**Choice of a crystal among crystals of space group R-3 by Debye temperature**

Among 11 crystals of space group R-3, which one reaches a Debye temperature of 320 K within 10 K? SevenNet-l3i5 calculations in SevenNet test one candidate at a time. The mean atomic mass of the candidates, known in advance, is listed below.

```
candidate      mean atomic mass (u)
Al3GaO6                        24.7
Ba6Na2BiSbO12                  63.3
Lu3GaO6                        69.1
TaNbAg2O6                      58.6
Sr2LaTaO6                      59.1
La2ZrPbO6                      67.2
TeSeO6                         37.8
In2CdSiO6                      46.6
CaSc2SnO6                      34.5
HfZnIn2O6                      57.0
Na2TaSbO6                      44.5
```

Among crystals of space group R-3, a higher mean atomic mass has mostly gone with a lower Debye temperature in earlier results, and the search uses this as a guide.

The first candidate is CaSc2SnO6, with a Debye temperature of 546 K. This is too high, so the next candidate has a higher mean atomic mass: HfZnIn2O6, at 57.0 u. It gives 381 K. The last two results, joined by a straight line, call for a mean atomic mass near 65.3 u. Among those left, La2ZrPbO6 (67.2 u) is closest. It gives 311 K. This is the crystal that was looked for, and the search stops here.